The effective electron mass of crystals that contain indium: a screening

The task: among 11 crystals that contain indium, find a crystal with an effective electron mass of 0.33 mₑ, within 0.01 mₑ. The unnamed code with r2SCAN calculates one candidate after another.

Earlier calculations provide the following values of the minimum direct gap for the candidates.

```
candidate      structure  minimum direct gap (eV)
Zn3GaInO6            R3m                    1.557
In2CdSiO6            R-3                    2.033
LiInO2          P6_3/mmc                    2.442
ScInO3               R32                    3.773
ZnInAsSe             R3m                    0.615
La2Sc2Ga2InN7       Imm2                    0.845
GaInN2             P-3m1                    1.110
AlGaInSb3             Cm                    0.684
Al3InN4            Pm-3m                    4.067
ZnIn2F4           I4/mmm                    2.942
Al2Ga3InAs6         P31m                    0.899
```

Earlier results for crystals that contain indium show that those with a larger minimum direct gap mostly have a larger effective electron mass, and this guides the choice of the next candidate.

A first calculation for ZnInAsSe yields 0.06 mₑ.

Since the value is too low, we choose In2CdSiO6, with a larger minimum direct gap of 2.033 eV. The calculation gives 0.24 mₑ.

A linear estimate gives a minimum direct gap of about 2.742 eV. ZnIn2F4 comes nearest among the remaining candidates, with 2.942 eV, and its result is 0.42 mₑ.

A linear estimate from the last two results points to a minimum direct gap near 2.488 eV. The closest remaining candidate is LiInO2 (2.442 eV), which yields 0.33 mₑ.

After four runs, LiInO2 gives 0.33 mₑ and meets the target of 0.33 mₑ.